Task: among 10 crystals of three elements, find one with a formation energy of -2.76 eV/atom (tolerance 0.10 eV/atom). Method: LDA, in VASP 6.6.1, one candidate per run.

The volume per atom of each candidate is known from earlier calculations:

```
candidate  structure  volume per atom (Å³)
TaAl2Ni        I-4m2                  14.1
Mg4CdO5         Immm                   9.9
TiWN            P3m1                  11.7
TaAlO4         I-4m2                  11.3
AlNi2Bi       Pmn2_1                  15.0
Ti3Cu7Mo3        R3m                  12.8
InAlN2         P-6m2                  12.3
CoNi2Si6        Cmcm                  12.5
Ta4NbC5         R-3m                  10.8
V6CN2          P-31m                  10.2
```

For crystals of three elements, earlier results indicate that volume per atom and formation energy mostly rise together: a larger volume per atom usually means a higher formation energy. The next candidate is picked on this basis.

1. For TiWN, the first candidate, the formation energy is -1.07 eV/atom.
2. The result exceeds the target. Next: Mg4CdO5, whose volume per atom is smaller (9.9 Å³). Result: -2.70 eV/atom.

The target is -2.76 eV/atom, and this crystal meets it. Total: two runs.